**Searching among crystals of space group R3m for a target volume per atom**

Here the search runs over 10 crystals of space group R3m, seeking a volume per atom of 19.760 Å³ within 0.700 Å³. We compute one candidate at a time, with HISS in the unnamed code. As a guide, the following table lists the mean atomic mass of each candidate, which is known beforehand.

| candidate | mean atomic mass (u) |
|---|---|
| ZnS | 48.72 |
| ZnInPTe | 84.69 |
| ScSbO3 | 42.94 |
| MgGaInSe4 | 74.96 |
| Al2GaIn2Sb5 | 96.21 |
| Al2GaIn2N5 | 42.34 |
| AlCdBiTe | 118.99 |
| MgGaInO4 | 38.98 |
| ZnInAsTe | 95.68 |
| Al2GaIn2P5 | 50.82 |

In earlier results for crystals of space group R3m, candidates with a higher mean atomic mass have mostly had a larger volume per atom, which points the search in a useful direction.

For the first candidate, Al2GaIn2N5, the calculation gives 12.334 Å³.

Too low. The next candidate, MgGaInSe4, has a higher mean atomic mass (74.96 u) and gives 25.486 Å³.

To bring the value down, we pick Al2GaIn2P5, whose mean atomic mass of 50.82 u is lower. This yields 22.142 Å³.

Too high. The next candidate, ScSbO3, has a lower mean atomic mass (42.94 u) and gives 14.643 Å³.

Fitting a straight line to the last two results gives a mean atomic mass of about 48.32 u for the target. The best match left is ZnS, with 48.72 u, and it gives 19.584 Å³.

This result is within the tolerance of the target value, so the search stops, having needed five runs.